I want to find which of 12 crystals of four elements has a formation energy of -0.6412 eV/atom, within 0.0900 eV/atom. I calculate the formation energy one candidate at a time with MACE-MPA-0 in MACE 0.3.16. For each candidate the table gives the known mean atomic mass.

| candidate | mean atomic mass (u) |
|---|---|
| Li2MgNb2O7 (I4/mmm) | 28.00 |
| Ti7CrCN3 (C2) | 36.76 |
| KSrIn3P4 (P-43m) | 66.12 |
| SrZrAl2O6 (R32) | 32.88 |
| Mg2InCuSe4 (P1) | 67.86 |
| Tl9SbAs2S9 (P3m1) | 114.26 |
| Ni2Pd3PtSi3 (Amm2) | 79.55 |
| MgZn2TeSe2 (Cmc2_1) | 73.43 |
| Zn2Fe6SeC (P4/mmm) | 55.68 |
| YSc2InN4 (Pmmm) | 43.71 |
| CoPdSiGe (P2_1) | 66.52 |
| AlGaCu2S4 (I-42m) | 44.00 |

I rely on a trend seen in earlier results for crystals of four elements: those with a higher mean atomic mass mostly have a higher formation energy. The first run, on Zn2Fe6SeC, gives 0.5042 eV/atom. The result is too high. Next is Li2MgNb2O7, whose mean atomic mass is lower at 28.00 u, and it gives -2.4776 eV/atom. Going by a straight line through the last two results, the target lies near a mean atomic mass of 45.05 u. The closest remaining candidate is AlGaCu2S4, at 44.00 u, which gives -0.6924 eV/atom. That matches the target of -0.6412 eV/atom, so the search ends here after three runs.